PBE calculations in VASP locate the biaxial strain in the (001) plane that gives Si2GeSn3N8 (Pm) a band gap of 1.178 eV, within 0.006 eV. The available runs cover -0.75, 0, +0.75 and +1.5 % and no settings in between.

Starting at 0 %, the result is 1.229 eV.

That lies above the target. One run cannot show which way to move, so the next run goes to -0.75 % and gives 1.231 eV.

The last step goes the wrong way, so the next run moves to the other side, +1.5 %. It gives 1.108 eV.

The runs at 0 % and +1.5 % enclose the target. A run at +0.75 %, between the two, yields 1.177 eV.

That result meets the tolerance, and the search ends after four runs.